Search over pressure for a target minimum direct gap of ScAl2Ga3N6 (P3m1)

At which pressure does the minimum direct gap of ScAl2Ga3N6 (P3m1) reach 2.75 eV, within 0.01 eV? PBE calculations in VASP are used to find out. No settings other than 0, 2, 4 and 8 GPa can be run.

At 0 GPa, the first calculation yields 2.46 eV. At the end of the range, the first run fell short of the target. That leaves the settings on one side only. With 2 GPa, the result is 2.54 eV. A straight line through the two latest results crosses the target at roughly 7.2 GPa. With 8 GPa as the nearest available setting, the run gives 2.75 eV. That matches the target of 2.75 eV within the tolerance, and the search stops here.